Search for Ba2YNbO6 (Fm-3m): at what biaxial strain in the (111) plane is the volume per atom equal to 15.159 Å³, within 0.010 Å³? Each run is a PET-MAD-S 1.6+D3(BJ) calculation in UPET. Runs are available only at -0.5, 0, +0.5 and +1 %.

First run: −0.5 %, giving 14.898 Å³. So far the value is too low. The search moves to +0.5 % because stretching a crystal usually gives it more volume. Result: 15.073 Å³. A straight line through the last two runs reaches the target at about +0.99 %. The nearest setting available is +1 %. It gives 15.164 Å³. That is close enough to 15.159 Å³. Search done after three runs.